## Tuning the band gap of PbTe (rock salt) by share of Pb replaced by Sn

Target: a band gap of 0.241 eV for PbTe (rock salt), within 0.007 eV. I vary the share of Pb replaced by Sn and calculate with HSE06, using VASP. Only 0, 25, 50, 75 and 100 % can be computed, so I stay with those.

The first run, at 25 %, gives 0.413 eV. That is above the target. I cannot yet tell the direction, so I run 75 % as well. Result: 0.263 eV. Right direction, but not far enough. I go on to 100 %. It gives 0.227 eV. The search ends without a match. 75 % and 100 % are neighbouring settings whose results bracket 0.241 eV, yet both miss the tolerance. I keep 100 % as the closest, at 0.227 eV. Interpolating linearly, 0.241 eV would be reached at about 90 %.